### Determination of the strain along [001] under uniaxial stress at which Zn2GaCuS4 (I-42m) attains a prescribed volume per atom

The following question is considered: at which strain along [001] under uniaxial stress is a volume per atom of 18.85 Å³ obtained for Zn2GaCuS4 (I-42m), within 0.01 Å³? It is answered by calculations with PBEsol in VASP. The settings open to calculation are restricted to -1, 0, +1 and +2 %.

The first run, at 0 %, gives 18.76 Å³. Because the current result is too low and stretching a crystal usually gives it more volume, the search proceeds to +2 %. The value found there is 18.85 Å³. This value lies within the tolerance of the target, so the search is concluded after two runs.